**Adjusting strain along [100] under uniaxial stress to reach a target density for ScInCdO4 (Imma)**

At which strain along [100] under uniaxial stress does the density of ScInCdO4 (Imma) equal 5.64 g/cm³, within 0.01 g/cm³? PBE calculations in VASP 6.6.1 are used to answer this. Runs are available at -3, -1.5, 0, +1.5 and +3 % and at no intermediate or further settings.

At 0 %, the first calculation gives 5.70 g/cm³. The result so far is too high. Since stretching a crystal usually lowers its density, the next run used +3 %, which gave 5.64 g/cm³. This is within the tolerance, so the search ends after two runs.